## Screening crystals of two elements by band gap

We are looking for a crystal among 8 crystals of two elements whose band gap is 1.9 eV, give or take 0.2 eV. Each candidate is calculated separately with PBEsol+D3(BJ) in the unnamed code.

Earlier calculations give the volume per atom for each of the candidates, as listed below.

```json
[
  {"candidate": "HgTe", "structure": "zinc blende", "volume per atom (Å³)": 33.23},
  {"candidate": "MgO2", "structure": "Pa-3", "volume per atom (Å³)": 9.27},
  {"candidate": "TiO2", "structure": "I4_1/amd", "volume per atom (Å³)": 11.14},
  {"candidate": "GaN", "structure": "zinc blende", "volume per atom (Å³)": 11.19},
  {"candidate": "SiGe", "structure": "zinc blende", "volume per atom (Å³)": 20.75},
  {"candidate": "Al2O3", "structure": "R-3c", "volume per atom (Å³)": 8.43},
  {"candidate": "Ti2O3", "structure": "R-3c", "volume per atom (Å³)": 9.99},
  {"candidate": "Al2O3", "structure": "R-3", "volume per atom (Å³)": 8.84}
]
```

The choice is guided by what earlier results show for crystals of two elements: where the volume per atom is larger, the band gap is mostly smaller.

For SiGe, the first crystal we try, the result is 0.4 eV. Too low. We pick GaN, whose volume per atom is smaller at 11.19 Å³, and obtain 1.8 eV. This crystal meets the target of 1.9 eV within the tolerance, so we stop after two runs.